Screening crystals of space group Imm2 that contain nitrogen by Young's modulus

Task: which of 11 crystals of space group Imm2 that contain nitrogen has a Young's modulus of 379.3 GPa, within 10.0 GPa? We calculate the Young's modulus with MACE-MPA-0 in MACE 0.3.16, one candidate at a time.

We already know the formation energy of every candidate from earlier calculations:

<table>
<tr><th>candidate</th><th>formation energy (eV/atom)</th></tr>
<tr><td>B3P2N</td><td>-0.33</td></tr>
<tr><td>Ga3Fe3N4Cl4</td><td>-0.26</td></tr>
<tr><td>Ge3Sn3N8</td><td>0.10</td></tr>
<tr><td>TiMo3CN</td><td>-0.38</td></tr>
<tr><td>TaVN2</td><td>-0.97</td></tr>
<tr><td>GaIn2AsN2</td><td>-0.06</td></tr>
<tr><td>AlGa2As2N</td><td>-0.39</td></tr>
<tr><td>VWN2</td><td>-0.62</td></tr>
<tr><td>ZrHfTi2NbN5</td><td>-1.60</td></tr>
<tr><td>In3SbPN</td><td>0.06</td></tr>
<tr><td>ZrHf3N4</td><td>-1.76</td></tr>
</table>

Which candidate comes next? For crystals of space group Imm2 that contain nitrogen, earlier results help. A higher formation energy there mostly means a lower Young's modulus.

First we calculate B3P2N. Its Young's modulus is 252.8 GPa. Too low. We move to a lower formation energy and choose TaVN2, whose formation energy is -0.97 eV/atom. The result is 326.1 GPa. From the last two points, a straight line suggests a formation energy near -1.43 eV/atom. We take ZrHfTi2NbN5, which has -1.60 eV/atom. The result is 310.9 GPa. For ZrHfTi2NbN5, the value went the wrong way. The rule of thumb does not hold here. The formation energy is not the only factor. The search goes on. For ZrHf3N4, chosen for its lower formation energy of -1.76 eV/atom after a result that was too low, the calculation gives 376.9 GPa. The search ends here, after four runs. This is the crystal we looked for.